Out of 8 films that contain tellurium, one with an electron affinity of 3.77 eV is sought, within 0.02 eV. Each candidate is calculated in turn with rSCAN in VASP. Relaxation of the structures was done earlier, using PBEsol. Earlier calculations give the band gap for each candidate, as listed below.

```
candidate       crystal structure                    film  band gap (eV)
Sb4Te3Se3(010)               C2/m                   4.2 Å            1.6
Mg4TeS3(11-20)               P3m1                   6.2 Å            3.1
InTlTe2(101)               I4/mcm                  10.8 Å            0.8
Hg3Te2Se(100)               I-4m2                   9.1 Å            0.7
SnTe(001)               rock salt                   9.4 Å            0.3
Pb5Te2Se3(110)               C2/m                   8.3 Å            1.2
Ge5Te3S2(010)                  Cm                   8.0 Å            0.9
CdHgTeS(11-20)                  –  8 Å, Te at the surface            1.8
```

In films that contain tellurium, as earlier results show, the electron affinity mostly falls as the band gap rises: a larger band gap goes with a smaller electron affinity. This guides the search. The first calculation, for Sb4Te3Se3(010), gives 3.70 eV. Too low. The search moves to a smaller band gap and takes Pb5Te2Se3(110) (1.2 eV). Its result is 3.72 eV. The result is below the target. A crystal with a smaller band gap is next, Ge5Te3S2(010) at 0.9 eV, and it gives 4.08 eV. No match was found. Judging by the results so far and the rule behind the search, the band gap of the wanted crystal should lie between 0.9 eV and 1.2 eV. No candidate left to try has a band gap in that interval. The closest was Pb5Te2Se3(110), at 3.72 eV.